The aim is to identify, from 13 crystals that contain scandium, a crystal whose effective hole mass equals 1.548 mₑ with a tolerance of 0.100 mₑ. Candidates are calculated one after another with revTPSS in VASP 6.6.1. Prior to these calculations, all structures were relaxed using r2SCAN. The table below gives the band gap of each candidate, taken from previous calculations.

```
candidate,structure,band gap (eV)
ScZnInO4,R3m,1.816
Sc5AlInN7,Cm,0.783
Sc2AlIn2N5,R-3m,1.432
Ba2ScNbO6,P4/mmm,0.530
ScAlIn2N4,C2/m,1.460
La2ScAlSe6,Fm-3m,0.834
Sc2Hg3Sb4,P-43m,0.403
Sc2Cd3SnO8,Cm,1.115
ScTaO4,I4_1/a,3.932
Sc2Se3,Pnma,0.307
YSc2In2N5,R-3m,0.706
BaCaScNbO6,R3,3.328
Sc3AlInN5,Imm2,0.842
```

For crystals that contain scandium, earlier data suggest that the effective hole mass is mostly larger where the band gap is larger, which is used to direct the search.

The search starts with Sc2Cd3SnO8, yielding 3.415 mₑ. As this exceeds the target, a crystal with a smaller band gap is chosen next: Sc2Se3, with 0.307 eV, which gives 0.540 mₑ. A linear estimate from the last two results suggests that the target corresponds to a band gap near 0.590 eV. The nearest remaining candidate is Ba2ScNbO6, with 0.530 eV, which yields 1.580 mₑ. The result agrees with 1.548 mₑ within the tolerance, so this crystal is the one sought.